The question for this entry: which of 8 crystals of three elements has a basal-plane lattice thermal conductivity at 300 K of 2.54 W/(m K), within 0.30 W/(m K)? We calculate the basal-plane lattice thermal conductivity at 300 K with r2SCAN in the unnamed code, one candidate at a time. For each candidate, the Debye temperature is known from earlier calculations and is given in the following table.

```
candidate  structure  elastic Debye temperature (K)
CuInS2         P-4m2                            289
AlInO3           R32                            610
CdSiAs2        I-42d                            302
Cd2HgS3         P3m1                            193
GaAlAs2        P-4m2                            373
InCuSe2        P-4m2                            233
ZnCdO2          P3m1                            279
HgZnTe2        P-4m2                            173
```

A useful guide for crystals of three elements: in earlier results, a higher Debye temperature mostly came with a higher basal-plane lattice thermal conductivity at 300 K. We choose candidates with this in mind.

First up is GaAlAs2, with a result of 46.49 W/(m K). The result is above the target. We move to a lower Debye temperature and pick Cd2HgS3 (193 K), which gives 2.61 W/(m K). The result lies within the tolerance, so this crystal is the one we wanted.